**Selection from crystals of space group F-43m by Young's modulus**

The task is to find, among 15 crystals of space group F-43m, a crystal with a Young's modulus of 32.9 GPa, within 7.0 GPa. Candidates are calculated one at a time with MACE-MPA-0 in MACE.

The volume per atom of each candidate is known from earlier calculations and is listed below.

```
candidate,volume per atom (Å³)
LiMgAuSn,18.70
AlCu2Ru,12.78
GaFe2Pt,13.57
TiAlNiCu,13.21
TiCo4Mo,12.25
Si7Ge8Sn,22.48
AlCoMo2,13.95
MnAlFeNi,11.86
AlCoCuRu,12.65
TiNbRh4,15.50
Zr4CuAuSe8,24.54
NiPdRh4S8,17.07
TiSiO4,20.87
Ni4SiGeO8,10.00
ZnAl4CdO8,10.27
```

Among crystals of space group F-43m, those with a larger volume per atom have mostly had a lower Young's modulus in earlier results, and the search uses this as a guide.

The first candidate is TiCo4Mo, with a calculated Young's modulus of 165.0 GPa. This is above the target, so the next candidate has a larger volume per atom: TiSiO4, with a volume per atom of 20.87 Å³. It gives 74.0 GPa. With the result too high, the search turns to a larger volume per atom. Zr4CuAuSe8, with 24.54 Å³, gives 37.8 GPa. The result agrees with the target of 32.9 GPa within the tolerance. The search ends with this crystal.